## Choosing the biaxial strain in the (0001) plane for WMoSe3S (P3m1) to reach a set mean nearest-neighbour distance

The question here is at which biaxial strain in the (0001) plane the mean nearest-neighbour distance of WMoSe3S (P3m1) reaches 2.5175 Å, within 0.0010 Å. We answer it with GFN1-xTB calculations in tblite. Only the settings -2, -1, 0, +1 and +2 % were available for the runs.

The initial setting is 0 %, and it gives 2.5098 Å. With the value too low, the choice of the next setting follows from the fact that stretching a crystal usually moves its atoms apart. Accordingly, +1 % is tried next, and it yields 2.5174 Å. This lies within the tolerance, which completes the search.